For Li2S (antifluorite), I searched for the biaxial strain in the (001) plane that gives a minimum direct gap of 4.37 eV within 0.02 eV, using calculations with AM05 in VASP 6.6.1. I could only run the calculations at -2, -1, 0, +1 and +2 %.

I started at 0 % and got 4.25 eV. The first result was too low. To see which direction would bring it up, I also calculated at -1 % and got 4.31 eV.

Using the last two runs for a linear estimate, I expected the target at roughly -2.0 %. At -2 %, the closest setting I had, the result was 4.37 eV. That is close enough to the target of 4.37 eV, and the search ended after three runs.